**A target effective electron mass among crystals that contain zinc**

This section searches 14 crystals that contain zinc for an effective electron mass of 0.18 mₑ, with a tolerance of 0.02 mₑ. Each candidate is calculated in turn with PBE using Quantum ESPRESSO 7.5.

The following table reports the minimum direct gap of each candidate from earlier calculations.

```
candidate,structure,minimum direct gap (eV)
Zn3TeSeS,Imm2,0.98
Zn3CdSe2S2,P3m1,0.69
MgZn3Se4,Cm,1.38
MgZn5O6,Cm,1.11
Zn4Te3Se,R3m,0.61
ZnAl4CdO8,F-43m,3.11
ZnCdTe2,Pmm2,0.73
LiZnAsO4,I-4,3.44
MgZn2Cd3O6,Cm,0.37
Zn3Te2S,Cm,0.60
Mg2ZnCdS4,I-42m,2.27
ZnAgP2HO7,P-1,2.74
Zn3As2O8,C2/c,2.36
ZnCd3Te2Se2,Cm,0.40
```

For crystals that contain zinc, earlier results indicate that the minimum direct gap and the effective electron mass mostly rise together: a larger minimum direct gap tends to accompany a larger effective electron mass. The choice of candidates follows this.

1. First, Zn3CdSe2S2 is calculated, giving an effective electron mass of 0.11 mₑ.
2. To raise the value, the next candidate is MgZn5O6, with a larger minimum direct gap of 1.11 eV. Its result is 0.19 mₑ.

This is the crystal that was looked for, and the search ends.